# Selecting one of the crystals of space group Cmm2 by its transverse speed of sound

Which of 9 crystals of space group Cmm2 reaches a transverse speed of sound of 3.00 km/s, within 0.06 km/s? To answer this, I computed the transverse speed of sound of one candidate at a time with MACE-MPA-0 in MACE. The following table gives the previously calculated mean nearest-neighbour distance for each candidate.

| candidate | mean nearest-neighbour distance (Å) |
|---|---|
| Li4Mg2SiSn | 2.728 |
| Hf2NbIrO8 | 2.041 |
| Hf2SiGeO8 | 1.879 |
| Zr2HfSiO8 | 1.943 |
| TaAu3Te2S2 | 2.504 |
| Hf2VIrO8 | 2.001 |
| SrCaZn5Ni5 | 2.570 |
| ScHf2NbO8 | 2.039 |
| HfTi2NbO8 | 1.956 |

I chose candidates using a trend seen in earlier results for crystals of space group Cmm2: those with a larger mean nearest-neighbour distance mostly have a lower transverse speed of sound.

1. The search opened with SrCaZn5Ni5, which yielded 2.50 km/s.
2. This is too low, so I turned to a crystal with a smaller mean nearest-neighbour distance: TaAu3Te2S2, whose mean nearest-neighbour distance is 2.504 Å. It gave 1.10 km/s.
3. The result for TaAu3Te2S2 moved away from the target, contrary to the rule of thumb, so the mean nearest-neighbour distance is evidently not all that matters. I continued the search nonetheless. Since the result is below the target, the next candidate was Hf2SiGeO8, with a smaller mean nearest-neighbour distance of 1.879 Å. This gave 3.93 km/s.
4. Drawing a straight line through the two most recent points, I expect the target at a mean nearest-neighbour distance of roughly 2.084 Å. I therefore calculated Hf2NbIrO8, whose mean nearest-neighbour distance of 2.041 Å is the closest left, and obtained 2.99 km/s.

This agrees with 3.00 km/s within the tolerance, so no further candidates needed to be examined.